The task is to find which of 10 crystals that contain chlorine has a maximum zone-centre phonon frequency without LO shift of 207.0 cm⁻¹, within 7.0 cm⁻¹. The maximum zone-centre phonon frequency without LO shift is calculated for one candidate at a time, with r2SCAN in VASP.

For each candidate, the mean nearest-neighbour distance is known from previous calculations. The table collects these values.

<table>
<tr><th>candidate</th><th>structure</th><th>mean nearest-neighbour distance (Å)</th></tr>
<tr><td>PbClF</td><td>P4/nmm</td><td>2.7195</td></tr>
<tr><td>KCl</td><td>rock salt</td><td>3.1446</td></tr>
<tr><td>RbVCl3</td><td>P6_3/mmc</td><td>2.6951</td></tr>
<tr><td>SnBrCl</td><td>Cmmm</td><td>2.8835</td></tr>
<tr><td>Cs2BrCl</td><td>P4/mmm</td><td>3.6454</td></tr>
<tr><td>CsICl2</td><td>R-3m</td><td>2.8333</td></tr>
<tr><td>SrClF</td><td>P4/nmm</td><td>2.6975</td></tr>
<tr><td>K2PdCl4</td><td>P4/mmm</td><td>2.5785</td></tr>
<tr><td>InAgAsCl</td><td>P3m1</td><td>2.5537</td></tr>
<tr><td>LaTeCl</td><td>P4/nmm</td><td>3.1240</td></tr>
</table>

Earlier results cover crystals that contain chlorine. In them, a lower maximum zone-centre phonon frequency without LO shift usually accompanies a larger mean nearest-neighbour distance. That trend guides which candidate comes next.

A first calculation for InAgAsCl gives 236.4 cm⁻¹.

That is too high. The next candidate has a larger mean nearest-neighbour distance. It is RbVCl3, with a mean nearest-neighbour distance of 2.6951 Å. It gives 334.1 cm⁻¹.

The value for RbVCl3 lies further off than before. Other things besides the mean nearest-neighbour distance matter. The search proceeds. Since the value exceeded the target, KCl, with its larger mean nearest-neighbour distance of 3.1446 Å, was taken next, giving 147.4 cm⁻¹.

Linear estimate: the target lies at a mean nearest-neighbour distance of about 3.0011 Å. Among those left, SnBrCl is closest, with 2.8835 Å. It gives 210.3 cm⁻¹.

This is the crystal sought. The search is complete.